The task is to find the biaxial strain in the (100) plane at which SiGeSn (Imm2) has an in-plane stress of 1.08 GPa, within 0.20 GPa, using PBEsol calculations in GPAW. Not every setting is open to calculation. Runs can be carried out at -1.6, -0.8, +0.8 and +1.6 % only.

At -0.8 %, the starting point, the result is -1.06 GPa. The result so far is too low, and physics points the way: more stretching needs more tensile stress. Moving accordingly to +1.6 % gives 1.88 GPa. Going by a straight line through the last two runs, the target should be near +0.95 %. The nearest setting, +0.8 %, produces 0.97 GPa. This lands close enough to the target of 1.08 GPa, and the search stops there.

The table below lists every run described above, in the order in which it was made.

```
strain (%)  in-plane stress (GPa)
-0.8                        -1.06
1.6                          1.88
0.8                          0.97
```